The question here is at which strain along [001] under uniaxial stress the volume per atom of MgPd (CsCl type) reaches 15.450 Å³, within 0.002 Å³. I answered it with PBEsol calculations in VASP 6.6.1. I should say that runs are possible at 0, +1, +2 and +3 % and at nothing in between.

Starting at 0 %, the result was 15.556 Å³. Next comes +2 %, with a result of 15.455 Å³. The reason for this choice is that the first run, at an end of the available settings, gave a value that was too high, which leaves only one side open. The direction was right, but the step was too small. The next run, at +3 %, gave 15.450 Å³. This result is close enough to 15.450 Å³, so no further runs are needed. The search took three runs in total.